Target: a density of 3.041 g/cm³ for NaCaAsO4 (Pnma), within 0.009 g/cm³. The setting varied is biaxial strain in the (001) plane, and each run uses PET-OMat-S in UPET 0.3.1. Runs can be performed only at 0, +1.5, +3 and +4.5 %.

First run: 3.223 g/cm³ at 0 %. With the result too high and given that stretching a crystal usually lowers its density, the search moves to +3 %: 3.104 g/cm³. A straight line through the last two runs reaches the target at about +4.6 %. The nearest available setting is +4.5 %, which gives 3.046 g/cm³. This is within the tolerance, so the search ends.